For Si2GeC (Cm), we search for the biaxial strain in the (010) plane that brings the density to 3.896 g/cm³, accepting any result within 0.009 g/cm³. All runs use PBE in GPAW 26.7.0. Runs are available at -3.6, -2.4, -1.2 and 0 % and at no other settings.

The first run, at 0 %, gives 3.828 g/cm³. The value obtained so far is too low. Since stretching a crystal usually lowers its density, the next run uses -2.4 %, which gives 3.951 g/cm³. A straight line through the last two runs reaches the target at about -1.3 %. The nearest available setting is -1.2 %, which gives 3.890 g/cm³. This is within the tolerance, so the search is complete.